At which thickness of a hydrogen-capped film with (001) faces does the band gap of Si (diamond) come to 1.147 eV, within 0.030 eV? We determine this with LDA in VASP. The available settings are 5.4, 6.8, 8.2 and 9.5 Å, and no others.

At 8.2 Å, the first run yields 1.333 eV. The result exceeds the target, but one run alone does not indicate the direction. A second run at 5.4 Å gives 1.844 eV. The direction is wrong. At 9.5 Å, on the opposite side, the result is 1.151 eV. The value falls within the tolerance, and the search concludes here.